At which pressure does the density of Sr3ZrHfTiO9 (Amm2) reach 6.56 g/cm³? A deviation of 0.02 g/cm³ is allowed. The runs use LDA in VASP. The settings at which a calculation may be performed are restricted to 0, 3, 6 and 12 GPa.

The first run is at 0 GPa. It gives 6.20 g/cm³.
So far the result was too low. It is known that pressure raises the density. That pointed to 6 GPa as the next setting. The run gave 6.39 g/cm³.
A straight line through the last two runs reaches the target at about 11.4 GPa. The nearest available setting is 12 GPa. It gives 6.57 g/cm³.
This result is within the tolerance. In total the search used three runs.